Screening films that contain thorium by surface energy

Among 12 films that contain thorium, we seek one with a surface energy of 0.95 J/m², allowing a deviation of 0.05 J/m². Each candidate is calculated separately with PET-OMat-S, using UPET.

The table below shows the mean nearest-neighbour distance of every candidate, as known from earlier calculations.

| candidate | crystal structure | film | mean nearest-neighbour distance (Å) |
|---|---|---|---|
| ThN(001) | rock salt | 10.2 Å | 2.45 |
| ThB12(001) | Fm-3m | 11.3 Å | 1.79 |
| ThSbTe(100) | P4/nmm | 8.8 Å | 3.15 |
| Th3Ge2(101) | P4/mbm | 7.3 Å | 2.92 |
| ThHg2(11-20) | P6_3/mmc | 9.7 Å | 3.03 |
| ThRu2Ge2(100) | I4/mmm | 8.5 Å | 2.58 |
| ThSiO4(110) | I4_1/amd | 12.6 Å | 1.77 |
| Th3Na(111) | Cu3Au type | 8.6 Å | 3.46 |
| ThPd2Si2(100) | I4/mmm | 8.4 Å | 2.55 |
| Th2CoN3(100) | Immm | 5.3 Å | 2.08 |
| ThGaRh(10-10) | P-62m | 6.1 Å | 2.71 |
| Th2Cu(101) | I4/mcm | 6.7 Å | 2.86 |

The choice of candidates followed a trend seen in earlier results for films that contain thorium, where a larger mean nearest-neighbour distance mostly comes with a lower surface energy.

The first candidate is ThSbTe(100), which gives 0.67 J/m². Being below the target, this calls for a smaller mean nearest-neighbour distance. The next candidate is therefore Th3Ge2(101), whose mean nearest-neighbour distance of 2.92 Å leads to 1.35 J/m². The last two results, joined by a straight line, point to a mean nearest-neighbour distance of about 3.06 Å. Since ThHg2(11-20) comes nearest among those left, with 3.03 Å, it is calculated next and gives 0.93 J/m². That result matches the target of 0.95 J/m², so this crystal is the one that was sought.